The question taken up next concerns CoAg (R-3m): which pressure gives it a density of 10.000 g/cm³, to within 0.040 g/cm³? It is settled by calculations with MACE-MPA-0 in MACE. Calculations are available at 0, 3, 6, 9 and 12 GPa and at no other settings.

The first run, at 0 GPa, gives 9.458 g/cm³. With the current result too low, the next step follows from the fact that pressure raises the density. That step is 6 GPa, and its value is 9.848 g/cm³.

According to a straight line through the two most recent results, the target lies at about 8.3 GPa. Since the nearest setting available is 9 GPa, the next run is made there and gives 10.018 g/cm³. This lies within the tolerance of the target, and the search ends after three runs.